Problem: from 10 crystals that contain copper, find a crystal with a density of 9.671 g/cm³ (tolerance 0.200 g/cm³). The density is computed with PBEsol in SIESTA 5.4.2 for one candidate at a time.

The following table gives the known mean atomic mass of every candidate.

| candidate | mean atomic mass (u) |
|---|---|
| ZrHfCu2Si4 (P4mm) | 63.64 |
| Al4CuRu (P4/mmm) | 45.42 |
| Cu2PbO2 (I4_1/amd) | 73.26 |
| CuF (zinc blende) | 41.27 |
| Cu2P2S7 (C2/m) | 37.59 |
| Ni2CuAuSn4 (P2/m) | 106.59 |
| Mn2AlInCd2Cu2 (P4mm) | 75.45 |
| Cu2SeS (P3m1) | 59.53 |
| Cu2ZnSnSe4 (I-4) | 78.38 |
| YIn2Cu3O6 (C2/m) | 50.43 |

For crystals that contain copper, earlier results indicate that a higher mean atomic mass mostly goes with a higher density. The search uses this relation.

The calculation for Al4CuRu, the first candidate, gives a density of 4.535 g/cm³. The result is below the target. The next candidate should have a higher mean atomic mass, and Ni2CuAuSn4 (mean atomic mass 106.59 u) gives 9.621 g/cm³. Its result lies within the tolerance, so this is the crystal that was looked for.